Searching crystals that contain lithium for a target elastic constant C44

Which of 10 crystals that contain lithium has an elastic constant C44 of 55.02 GPa, within 2.00 GPa? We calculate the elastic constant C44 one candidate at a time with PBE in Quantum ESPRESSO. For each candidate, we already know the volume per atom from previous calculations. The table collects these values.

| candidate | structure | volume per atom (Å³) |
|---|---|---|
| Li3As | Fm-3m | 14.439 |
| LiIn | CsCl type | 19.649 |
| NaLiTa2O4 | P-3m1 | 10.402 |
| LiZnP | half-Heusler | 15.807 |
| Li2SnN2 | P-3m1 | 10.294 |
| CsLiTeO4 | I-4 | 21.321 |
| LiBF4 | P-43m | 10.367 |
| NaLiLa2Se4 | P4/mmm | 27.532 |
| Rb2LiFeF6 | P-3m1 | 16.407 |
| LiPb | CsCl type | 22.863 |

We choose candidates using a trend from earlier results for crystals that contain lithium: where the volume per atom is larger, the elastic constant C44 is mostly lower. The first candidate is NaLiLa2Se4, and its elastic constant C44 comes out as 16.55 GPa. We need a higher result, so we take LiIn, with a smaller volume per atom of 19.649 Å³. The calculation gives 34.79 GPa. Fitting a straight line to the last two results gives about 10.906 Å³ for the volume per atom. The closest candidate left is NaLiTa2O4 (10.402 Å³), which yields 62.24 GPa. From the last two points, a straight line gave about 12.834 Å³ for the volume per atom at the target. Li3As, with 14.439 Å³, was nearest among those left and gave 55.91 GPa. That makes this crystal the one we want, and we stop here.